Selecting one of the point defects in crystals that contain nitrogen by its defect formation energy

A defect formation energy of 6.0 eV, within 0.3 eV, is sought among 12 point defects in crystals that contain nitrogen. Candidates are calculated one after another with SevenNet-0 in SevenNet.

The following table shows the outward shift of the neighbours for each candidate, taken from earlier calculations.

| candidate | crystal structure | defect | mean outward shift of neighbours (Å) |
|---|---|---|---|
| HfNbN2 | P-6m2 | Nb vacancy, cell of 35 atoms | 0.06 |
| GaInN2 | P3m1 | Ga vacancy (site 2 of 2), +2.4% biaxial strain in the (0001) plane, cell of 31 atoms | 0.35 |
| YSc2Ga2N5 | R-3m | Y-on-Sc antisite, cell of 30 atoms | 0.09 |
| BN | wurtzite | N vacancy, cell of 35 atoms | 0.25 |
| Ta5NbN6 | Pm | N vacancy (site 6 of 6), cell of 23 atoms | −0.02 |
| Al2GaInN4 | Cm | Ga-on-In antisite (site 1 of 2), cell of 32 atoms | −0.15 |
| AlN | wurtzite | Al vacancy, cell of 35 atoms | 0.16 |
| Sc4InN5 | R-3m | Sc vacancy (site 2 of 2), cell of 29 atoms | 0.16 |
| ScGa2N3 | P6_3mc | Ga vacancy (site 1 of 2), cell of 47 atoms | 0.29 |
| TiCrCN | R3m | C vacancy, cell of 27 atoms | 0.18 |
| Zr2N | P4_2/mnm | N vacancy, cell of 23 atoms | 0.08 |
| Ta4Nb2CN5 | Pm | Nb vacancy (6-fold site), cell of 23 atoms | 0.10 |

For point defects in crystals that contain nitrogen, earlier results link a larger outward shift of the neighbours with a higher defect formation energy in most cases. The choice of the next candidate followed this rule.

1. The C vacancy in TiCrCN is calculated first. Its defect formation energy comes out as −0.3 eV.
2. The result is too low. The next crystal, the Ga vacancy in GaInN2, has a larger outward shift of the neighbours of 0.35 Å. It yields 6.6 eV.
3. From the last two results, a linear estimate gives an outward shift of the neighbours of about 0.34 Å. The next candidate is the Ga vacancy in ScGa2N3, with 0.29 Å. It gives 6.2 eV.

The crystal meets the condition. The search took three runs.